Searching crystals that contain lanthanum for a target density of states near the Fermi level

The task is to find which of 13 crystals that contain lanthanum has a density of states near the Fermi level of 0.654 states/eV per atom, within 0.030 states/eV per atom. The density of states near the Fermi level is computed with LDA in CP2K, one candidate at a time. Before these calculations, all structures had been relaxed with PBEsol.

For each candidate the mean atomic mass is known in advance. The values are as follows.

```json
[
  {"candidate": "CsLaTi2Te6", "structure": "P-6m2", "mean atomic mass (u)": 113},
  {"candidate": "LaCo5", "structure": "P6/mmm", "mean atomic mass (u)": 72},
  {"candidate": "La2FeP2Se", "structure": "P-6m2", "mean atomic mass (u)": 79},
  {"candidate": "La2MnAlO6", "structure": "C2/m", "mean atomic mass (u)": 46},
  {"candidate": "LaCuPO", "structure": "P4/nmm", "mean atomic mass (u)": 62},
  {"candidate": "LaNi2P2", "structure": "I4/mmm", "mean atomic mass (u)": 64},
  {"candidate": "CsLaTi2S6", "structure": "P-6m2", "mean atomic mass (u)": 56},
  {"candidate": "La2MnFeO6", "structure": "R-3", "mean atomic mass (u)": 48},
  {"candidate": "LaNi2SiGe", "structure": "I4mm", "mean atomic mass (u)": 71},
  {"candidate": "LaFeSi", "structure": "P4/nmm", "mean atomic mass (u)": 74},
  {"candidate": "La2Co3", "structure": "Cmce", "mean atomic mass (u)": 91},
  {"candidate": "La2NiSnO6", "structure": "P4/mmm", "mean atomic mass (u)": 55},
  {"candidate": "LaMnSi", "structure": "P4/nmm", "mean atomic mass (u)": 74}
]
```

We rely on a trend seen earlier for crystals that contain lanthanum: where the mean atomic mass is higher, the density of states near the Fermi level is mostly higher as well. This helps decide which candidate comes next.

First up is La2NiSnO6, with a calculated density of states near the Fermi level of 0.150 states/eV per atom. To bring the value up toward the target, we try a higher mean atomic mass. La2FeP2Se, at 79 u, gives 0.635 states/eV per atom. That meets the requirement, and this crystal is the one the search was after. The search took two runs.